It was to be determined at which thickness of a film with (11-20) faces the ionisation energy of AlGaPN (P3m1) comes to 4.85 eV within 0.02 eV. Calculations were performed with SIESTA 5.4.2 at the RPBE level. All structures had been relaxed previously, using PBE. Runs are available at 5.3, 7.1, 8.9 and 10.6 Å only.

Initially, 5.3 Å was used, and 5.22 eV was obtained. A value above the target was obtained in the first run, which used a setting at one end of the range. The search is therefore continued on the one remaining side, with 8.9 Å. The result is 4.94 eV. Although the change was in the right direction, it was insufficient. A run at 10.6 Å, further on, yielded 4.84 eV. The tolerance is met, and the search is concluded with three runs in total.